The question for this part of the work was at what biaxial strain in its plane the electron affinity of BiSbTe3 (single layer) comes to 4.533 eV, within 0.020 eV. We answered it with PBEsol calculations in GPAW 26.7.0. Only the settings -1, -0.5, 0, +0.5 and +1 % were available for runs, and no values between them have been computed.

The search opened with a run at 0 %, which gave 4.386 eV.

As the value fell short of the target and one point could not show the way, we added a run at −0.5 %, which returned 4.307 eV.

Following a straight line through the previous two results, we expected to meet the target at about +0.93 %. The closest available setting, +1 %, gave 4.540 eV.

The run at +1 % gave 4.540 eV, which satisfies the target of 4.533 eV. In total the search took three runs.